The biaxial strain in the (0001) plane is sought at which Li3P (P6_3/mmc) has a density of 1.46 g/cm³ within 0.01 g/cm³. Each run is a PBEsol calculation in Quantum ESPRESSO. The accessible settings are limited to 0, +1, +2 and +3 %.

First run: 0 %, with 1.50 g/cm³. So far the value is too high, and stretching a crystal usually lowers its density. This points to +1 %, which gives 1.47 g/cm³. The target 1.46 g/cm³ is met within the tolerance, which ends the search after two runs.